### Searching among films that contain mercury for a chosen band gap

The target is a band gap of 1.19 eV, with a tolerance of 0.07 eV, and the candidates are 12 films that contain mercury. Their band gap is calculated one by one with PBE in Quantum ESPRESSO. For each candidate, the mean nearest-neighbour distance is already known from earlier calculations. These values are listed below.

\begin{tabular}{lrrr}
\hline
candidate & crystal structure & film & mean nearest-neighbour distance (Å) \\
\hline
HgTe(110) & zinc blende & 4.7 Å & 2.80 \\
Cd2HgTe2Se(100) & I-4m2 & 9.2 Å & 2.74 \\
Na6HgPb2O6(110) & – & 7 Å, Pb at the surface & 2.21 \\
Na3Ag2Hg4(10-10) & – & 14 Å, Ag at the surface & 3.01 \\
CdHgTeS(11-20) & – & 8 Å, Te at the surface & 2.58 \\
HgCdSe2(11-20) & P3m1 & 4.4 Å & 2.60 \\
LiMgHgPd(110) & F-43m & 6.9 Å & 2.75 \\
CdHgS2(11-20) & – & 8 Å, S at the surface & 2.51 \\
Cd5HgS6(010) & Cm & 6.3 Å & 2.51 \\
Hg5Te2Se2S(11-20) & R3m & 4.5 Å & 2.63 \\
HgSe(110) & zinc blende & 8.9 Å & 2.63 \\
Cs2HgO2(110) & I4/mmm & 9.6 Å & 2.34 \\
\hline
\end{tabular}

Earlier results suggest a useful rule for films that contain mercury: where the mean nearest-neighbour distance is larger, the band gap is mostly smaller. The search followed this rule in choosing candidates.

As a starting point, Cd5HgS6(010) is calculated, giving a band gap of 1.49 eV.

This is too high, so a crystal with a larger mean nearest-neighbour distance is tried next: HgCdSe2(11-20), whose mean nearest-neighbour distance is 2.60 Å. It gives 1.71 eV.

The result for HgCdSe2(11-20) moved away from the target, contrary to the rule of thumb, which shows that the mean nearest-neighbour distance is not the only factor. The search nevertheless continues. With the result too high, LiMgHgPd(110) is chosen next for its larger mean nearest-neighbour distance of 2.75 Å. It gives 0.00 eV.

With the result too low, Hg5Te2Se2S(11-20) is chosen next for its smaller mean nearest-neighbour distance of 2.63 Å. It gives 1.16 eV.

This crystal is therefore the one that was sought, found after four runs.